Among 17 crystals that contain iron, the aim is a maximum lasting d-shell moment of 2.3 μB within 0.1 μB. Candidates are calculated one after another with PBEsol+DMFT in w2dynamics 1.1.5 on the bands of Quantum ESPRESSO 7.5. All calculations use structures relaxed beforehand with PBEsol. The calculations assume a paramagnet at 600 K.

The table below lists the maximum instantaneous d-shell moment of each candidate, taken from earlier calculations.

| candidate | structure | max. instantaneous moment of a d shell (μB) |
|---|---|---|
| FeAg2GeSe4 | Pmn2_1 | 3.854 |
| Fe6Si | R-3m | 2.442 |
| MnFe | CsCl type | 2.678 |
| AlFe2Sn | Heusler | 1.685 |
| FeGe | P6/mmm | 1.920 |
| FePd3 | Cu3Au type | 3.100 |
| Fe2CoNi4Pd | P4/mmm | 2.776 |
| Fe3Sn | Cu3Au type | 2.296 |
| Fe3Ge2Pb | P6/mmm | 1.919 |
| Mn4Fe7RhSi4 | P-43m | 3.150 |
| AlGaFe3 | R-3m | 2.057 |
| Mn4Al5Fe | P4/mmm | 2.746 |
| Fe2Se3 | R-3c | 1.685 |
| FeNi2Pd | P4/mmm | 2.879 |
| ZnFe2Co4Si | P4/nmm | 2.721 |
| Ti3FeS6 | R-3 | 1.630 |
| YFe2Ge2 | I4/mmm | 1.834 |

Guiding the choice is a trend seen in earlier results for crystals that contain iron: a larger maximum instantaneous d-shell moment mostly goes with a larger maximum lasting d-shell moment.

A first calculation, for Fe2CoNi4Pd, yields a maximum lasting d-shell moment of 2.6 μB. For MnFe, chosen for its smaller maximum instantaneous d-shell moment of 2.678 μB after a result that was too high, the calculation gives 2.0 μB. With the value below the target, Mn4Al5Fe is tried next for its larger maximum instantaneous d-shell moment of 2.746 μB. The result is 2.2 μB. Since the result falls within the tolerance of the target, this crystal is the answer and the search ends.